## Search for the pressure that gives GaN (wurtzite) the wanted lattice parameter c

For GaN (wurtzite), the pressure was sought at which the calculated lattice parameter c equals 5.1381 Å within 0.0050 Å. All runs used LDA in CP2K. Runs are restricted to 0, 4, 8 and 12 GPa.

A value of 5.0775 Å is obtained in the first run, at 12 GPa. Given that pressure usually shortens the lattice parameters, and that the value so far is too low, the next setting is 4 GPa. It gives 5.1350 Å. Since this is within the tolerance, no further runs are needed, and the search is complete after two runs.